The aim is to identify the biaxial strain in the (0001) plane for which the density of SrHfCO (R3m) equals 8.504 g/cm³ to within 0.020 g/cm³. This is addressed by calculations with CP2K 2026.2 at the PBEsol level. Runs can be carried out at -2.4, -1.6, -0.8 and 0 % and at no other settings.

The first calculation, at -0.8 %, gives 8.387 g/cm³.

It is known that stretching a crystal usually lowers its density. With the value so far too low, -1.6 % was therefore calculated next, giving 8.494 g/cm³.

The result therefore agrees with the target of 8.504 g/cm³ within the tolerance, so no further runs were made. In total, two runs were required.